Which of 12 crystals that contain aluminium has a band gap of 0.70 eV, within 0.10 eV? The band gap is calculated with PBEsol in VASP, one candidate at a time.

For each candidate, previous calculations provide the mean nearest-neighbour distance, as shown below.

| candidate | structure | mean nearest-neighbour distance (Å) |
|---|---|---|
| Li3AlGa2SO5 | P1 | 1.98 |
| AlB3P2N2 | Cm | 1.74 |
| Al5In | C2/m | 2.83 |
| AlGaIn2N4 | I-4 | 1.97 |
| AlGa4Sb3As2 | R3m | 2.53 |
| Al2Ga2InAs3P2 | Pm | 2.42 |
| Al5Sb4As | I-4 | 2.57 |
| YScAl4N6 | Cm | 1.94 |
| Zn2AlGa2InO8 | Pm | 1.94 |
| Al5In2 | I4/mmm | 2.88 |
| Al3Ga2As5 | C2 | 2.46 |
| ScAlB2N4 | R3m | 1.68 |

Within crystals that contain aluminium, earlier data show that crystals with a larger mean nearest-neighbour distance mostly have a smaller band gap. This is used to direct the search. For the first candidate, Al5In, the band gap is found to be 0.00 eV. The result falls short of the target, so the search turns to a smaller mean nearest-neighbour distance. With AlGa4Sb3As2, whose mean nearest-neighbour distance is 2.53 Å, the value is 0.00 eV. This is too low, so a crystal with a smaller mean nearest-neighbour distance is taken next: Al2Ga2InAs3P2, whose mean nearest-neighbour distance is 2.42 Å. It gives 0.74 eV. This crystal is the one sought, and the search ends here.